We look for the pressure at which Zn3CdTe2Se2 (Pm) has a volume per atom of 25.68 Å³, within 0.03 Å³, using PBEsol in ABINIT 10.8.3. Keep in mind that runs can be done only at 0, 0.5, 1 and 1.5 GPa.

Our first run is at 0.5 GPa. It yields 26.15 Å³. The value so far is too high. Since pressure lowers the volume per atom, the next run uses 1 GPa, which gives 25.92 Å³.

A linear estimate from the last two runs puts the target near 1.52 GPa. We run at 1.5 GPa, the closest setting available, and get 25.70 Å³. This result is close enough to 25.68 Å³, so we stop here.